Which of 10 crystals that contain aluminium has a shear modulus of 32.3 GPa, within 2.0 GPa? I calculate the shear modulus with PBE in GPAW 26.7.0, one candidate at a time. Earlier calculations provide the volume per atom for each candidate, as follows.

```
candidate     structure  volume per atom (Å³)
Al3InO6              R3                  9.78
ZnAlAu     half-Heusler                 18.76
Al6As5P            P31m                 23.11
Al4As3P           Pm-3m                 18.13
AlIn2SbP2         I-4m2                 27.08
AlGaInAs3          Imm2                 25.53
AlRh          CsCl type                 13.64
AlSb        zinc blende                 30.06
AlPt3        Cu3Au type                 15.06
AlGaSbAs           P3m1                 26.68
```

For crystals that contain aluminium, a larger volume per atom has mostly gone with a lower shear modulus in earlier results, and this guided my choice.

My first calculation is for AlSb and gives 29.2 GPa. The last result falls short, so I turn to AlGaSbAs, whose volume per atom of 26.68 Å³ is smaller. This gives 33.1 GPa. It matches the target of 32.3 GPa, so the search ends with this crystal.